Search over the share of Bi replaced by Sb for Bi3As5Te6 (Pm), target lattice parameter b 4.185 Å, tolerance 0.003 Å. Method MACE-MPA-0, program MACE. Settings that can be run are limited to 0, 33.3, 66.7 and 100 %.

Starting at 100 %, the result is 4.167 Å.

The starting setting was the end of the available range, and its value was too low. The search can move in one direction only. Next: 66.7 %, giving 4.185 Å.

The target was 4.185 Å, and this result is within tolerance. Done.